For Li2TaNbO6 (C2), the aim is to find the strain along [010] under uniaxial stress at which the density comes to 5.244 g/cm³, within 0.009 g/cm³, using SevenNet-l3i5+D3(BJ) calculations in SevenNet 0.13.0. Only the settings 0, +1.2, +2.4 and +3.6 % were available for the runs.

At +3.6 %, the first run yields 5.228 g/cm³. It is known that stretching a crystal usually lowers its density. With the present value too low, the next run therefore uses +1.2 %, which yields 5.314 g/cm³. Since the results at +1.2 % and +3.6 % bracket the target, +2.4 % is tried next and gives 5.272 g/cm³. No setting reaches the target. The neighbouring settings +2.4 % and +3.6 % give results on either side of 5.244 g/cm³, but neither lies within the tolerance. The closer of the two is +3.6 %, with 5.228 g/cm³. A straight line between the two results reaches the target at about +3.2 %.

In the table below, the runs described above appear in the order in which they were carried out.

```
strain (%)  density (g/cm³)
3.6                   5.228
1.2                   5.314
2.4                   5.272
```